The question is which thickness of a film with (100) faces gives TiO2 (P4_2/mnm) an ionisation energy of 7.694 eV, within 0.020 eV. Runs at several settings with PBEsol in VASP answer it. For reference, the available settings are 4.6, 6.9, 9.2 and 11.5 Å, and no others.

The search starts at 11.5 Å, with a result of 7.646 eV. Since the first run already used the outermost setting and fell short, only one side of the range is left to try. With 9.2 Å, the value comes out at 7.703 eV. After two runs, the answer is 9.2 Å, where the value is 7.703 eV, in agreement with the target of 7.694 eV.